Which of 8 crystals that contain lead has a formation energy of -0.328 eV/atom, within 0.020 eV/atom? We calculate the formation energy one candidate at a time with SG4 in VASP. The table below gives the volume per atom of each candidate, taken from earlier calculations.

```
candidate   structure  volume per atom (Å³)
SnPb3Te4        Pm-3m                 32.46
Hg3PbTe4        P-43m                 37.54
CdPbAsP    I2_12_12_1                 27.83
CdPbAsP           P-4                 27.83
Sn3PbTe4        Pm-3m                 31.15
BaPb2       CdI2 type                 36.20
CdPbP2          I-42d                 26.40
CdPbAs2         I-42d                 29.42
```

For crystals that contain lead, earlier results indicate that the formation energy is mostly lower where the volume per atom is larger, and the search made use of this.

The first calculation, for CdPbP2, yields 0.171 eV/atom. Since the result lies above the target, we turn to a crystal with a larger volume per atom, namely SnPb3Te4 (32.46 Å³), which yields -0.333 eV/atom. Since this result lies within the tolerance, the crystal is the one sought, and no further candidates were needed.